# Matching a chosen effective hole mass within a set of crystals of space group C2

Goal of this workflow: among 12 crystals of space group C2, find one whose effective hole mass is within 0.06 mₑ of 1.80 mₑ. The candidates are calculated one at a time in VASP at the r2SCAN level.

The table below lists the minimum direct gap of each candidate, taken from earlier calculations.

```json
[
  {"candidate": "AlGaCu2Se2S2", "minimum direct gap (eV)": 1.35},
  {"candidate": "Si11C", "minimum direct gap (eV)": 0.58},
  {"candidate": "CdCu2GeSe2S2", "minimum direct gap (eV)": 0.45},
  {"candidate": "Y3Sc3Ta2O14", "minimum direct gap (eV)": 4.20},
  {"candidate": "Al8Sb4As3P", "minimum direct gap (eV)": 1.53},
  {"candidate": "ZnGa4CdSe8", "minimum direct gap (eV)": 1.93},
  {"candidate": "Si8Ge7C", "minimum direct gap (eV)": 0.65},
  {"candidate": "YScN2", "minimum direct gap (eV)": 1.00},
  {"candidate": "SiS2", "minimum direct gap (eV)": 2.84},
  {"candidate": "Al2B3Sb5", "minimum direct gap (eV)": 1.54},
  {"candidate": "Li4TiCO6", "minimum direct gap (eV)": 4.70},
  {"candidate": "Li3Cu5O4", "minimum direct gap (eV)": 1.64}
]
```

Previous results for crystals of space group C2 show effective hole mass mostly increasing with minimum direct gap, so the candidates are chosen with that in mind.

To begin, we calculate AlGaCu2Se2S2 and obtain 0.52 mₑ.

Since we fell short, the next choice is Y3Sc3Ta2O14, with a larger minimum direct gap of 4.20 eV. Its result is 1.78 mₑ.

This crystal meets the target within the tolerance. The search took two runs in total.